Calculations in VASP with PBE+D3(BJ) give the density of states near the Fermi level of one candidate at a time. The search covers 13 crystals of the CsCl type. The target is 0.617 states/eV per atom, within 0.030 states/eV per atom. Earlier calculations give the mean nearest-neighbour distance of each candidate. The table lists them.

```
candidate  mean nearest-neighbour distance (Å)
LiLu                                    3.0891
LiIn                                    2.8755
MgAg                                    2.8300
CdAg                                    2.8817
ZnCu                                    2.5257
SrLi                                    3.6029
LuAg                                    3.0470
LaZn                                    3.2060
SrCd                                    3.4631
BaZn                                    3.4817
LiAg                                    2.6673
LiAu                                    2.6378
InCu                                    2.8044
```

The choice is guided by earlier results. In crystals of the CsCl type, a larger mean nearest-neighbour distance mostly comes with a higher density of states near the Fermi level.

The first candidate is LiAg. Its density of states near the Fermi level comes out at 0.295 states/eV per atom. This falls short. A larger mean nearest-neighbour distance should help, so LuAg is tried. Its mean nearest-neighbour distance is 3.0470 Å, its result 0.542 states/eV per atom. A straight line through the last two results puts the target at a mean nearest-neighbour distance of about 3.1623 Å. Of those left, LaZn comes nearest, at 3.2060 Å. It gives 1.015 states/eV per atom. Next comes a linear estimate: a mean nearest-neighbour distance of about 3.0722 Å. That points to LiLu, whose mean nearest-neighbour distance is 3.0891 Å. It gives 0.998 states/eV per atom. Summary of the search: four runs in total, and no crystal found. Judging by the results and the guiding rule, the wanted mean nearest-neighbour distance lies between 3.0470 Å and 3.0891 Å. No untried candidate has a value in this interval. Nearest was LuAg, with 0.542 states/eV per atom.